**Finding the share of Nd replaced by La that gives NdS (rock salt) a chosen volume per atom**

Calculations with PBEsol in the unnamed plane-wave code are used to find out at which share of Nd replaced by La the volume per atom of NdS (rock salt) equals 24.45 Å³, within 0.08 Å³. Only the following settings are available for runs: 0, 25, 50 and 100 %.

Starting at 25 %, we find 23.30 Å³. This is too low, and one run cannot tell us which way to go. A second run at 100 % gives 24.46 Å³. That is within the tolerance, and the search is complete. If we interpolate between the runs, we find that 24.45 Å³ itself would be reached near 99.4 %.